This section searches 13 crystals that contain palladium for one with a density of 9.38 g/cm³ to within 0.20 g/cm³, calculating the density of each candidate in turn with SevenNet-l3i5 in SevenNet. Candidates and their known mean atomic mass:

| candidate | mean atomic mass (u) |
|---|---|
| AgAu3Pd2 (C2/m) | 151.9 |
| CoPdSi2Ge2 (R-3m) | 61.1 |
| PdRu4Si (P-6m2) | 89.8 |
| NiPd2Si6 (Immm) | 48.9 |
| Co2Ni2Cu3Pd (Pmm2) | 66.5 |
| Pd3Rh5Mo (Imm2) | 103.3 |
| Ni2Pd (P-6m2) | 74.6 |
| VFeNi3Pd3 (P-4m2) | 75.3 |
| Pd3Bi2Se2 (R-3m) | 127.9 |
| NiPdTe4 (C2/m) | 112.6 |
| AlCuPd2 (P4/mmm) | 75.8 |
| CoNi6Pd (R-3m) | 64.7 |
| NiPdSiGe (Pm) | 66.5 |

Trend for crystals that contain palladium from earlier results: higher mean atomic mass, mostly higher density. The search follows this trend.

The search begins with Pd3Rh5Mo, for which the calculated density is 11.57 g/cm³.

The result is too high. VFeNi3Pd3, with a lower mean atomic mass of 75.3 u, follows and gives 9.71 g/cm³.

Above target, so the next choice is Ni2Pd, with a lower mean atomic mass of 74.6 u. It yields 9.87 g/cm³.

The result for Ni2Pd moved away from the target, against the rule of thumb. The mean atomic mass is therefore not all that counts. The search continues. Since the result exceeds the target, the search turns to Co2Ni2Cu3Pd, whose mean atomic mass is lower, at 66.5 u. Its result is 9.37 g/cm³.

With a deviation from 9.38 g/cm³ inside the tolerance, this crystal is the one sought.